Using PBEsol in Quantum ESPRESSO, the density of RhMo (WC type) is calculated at several values of the strain along [11-20] under uniaxial stress until it comes to 11.55 g/cm³, within 0.01 g/cm³. Possible runs are restricted to the settings 0, +0.75, +1.5 and +2.25 %.

A first calculation at +1.5 % gives 11.49 g/cm³. So far the result is too low. From physics we know that stretching a crystal usually lowers its density. Following that, the next run is at +0.75 %, which gives 11.52 g/cm³. The linear estimate from the last two runs is about 0.00 %. The nearest setting that can be used is 0 %. It gives 11.55 g/cm³. This is within the tolerance, so the search stops here.